### Which of the films that contain magnesium reaches a target surface energy

We search among 15 films that contain magnesium for one with a surface energy of 0.906 J/m² within 0.050 J/m², computing one candidate at a time with SevenNet-l3i5 in SevenNet 0.13.0.

The table below lists the mean nearest-neighbour distance of each candidate from earlier calculations.

```
candidate          crystal structure    film  mean nearest-neighbour distance (Å)
MgSiO3(100)                     C2/m  15.5 Å                                1.784
Mg2Sn(111)              antifluorite  11.7 Å                                2.905
MgFeB4(11-20)                 P6/mmm   9.0 Å                                1.902
MgSnO3(0001)                     R-3  14.1 Å                                2.032
MgZn3O4(010)                      Cm   8.1 Å                                1.946
Mg2ZnO3(010)                    C2/m   4.5 Å                                2.034
MgO(10-10)                  wurtzite   8.6 Å                                1.936
SrMgF4(010)                   Cmc2_1   7.4 Å                                2.062
MgCd3Se3S(11-20)                 R3m   8.5 Å                                2.560
MgZnO2(001)                 I4_1/amd  10.6 Å                                2.120
MgGeO3(11-20)                    R-3   9.9 Å                                1.896
Li4Mg2GaAu(11-20)                R3m   6.9 Å                                2.722
Mg5ZnO6(100)                    C2/m   6.3 Å                                2.119
ScAlMgO4(11-20)                  R3m   6.5 Å                                1.901
MgHg2Te3(100)                  I-4m2   6.9 Å                                2.806
```

Among films that contain magnesium, a larger mean nearest-neighbour distance has mostly gone together with a lower surface energy in earlier results, and the search makes use of this.

1. The first candidate is SrMgF4(010), and its surface energy comes out as 0.371 J/m².
2. Too low. Next comes MgSiO3(100), with a smaller mean nearest-neighbour distance of 1.784 Å. We obtain 0.926 J/m².

This crystal matches the target of 0.906 J/m², and the search stops after two runs.